Biaxial strain in its plane required for a given band gap of MnBi2Te4 (single layer)

The aim is to find the biaxial strain in its plane at which the band gap of MnBi2Te4 (single layer) reaches 0.657 eV, within 0.010 eV. This is determined by calculations with PBE in GPAW 26.7.0. The runs are restricted to the settings 0, +1, +2 and +3 %.

The first run, at 0 %, gave 0.725 eV.

A value that was too high was obtained with the first run, which used an extreme setting. Settings on one side only are left to be tried. +1 % was run next and yielded 0.658 eV. With this result inside the tolerance, the search was concluded after two runs.